The strain normal to the plane of Al6GaN7 (R3m) should reach 0.6 %, within 0.1 %. The biaxial strain in the (0001) plane needed for this is found by PBEsol calculations in VASP. Only the settings -3, -1.5, +1.5 and +3 % are accessible to the calculations.

We start at −3 % and obtain 1.2 %. The current value is too high, and a crystal that is stretched in a plane usually gets thinner across it. The search therefore moves to −1.5 %, which yields 0.6 %. This satisfies the target within tolerance, and the search ends.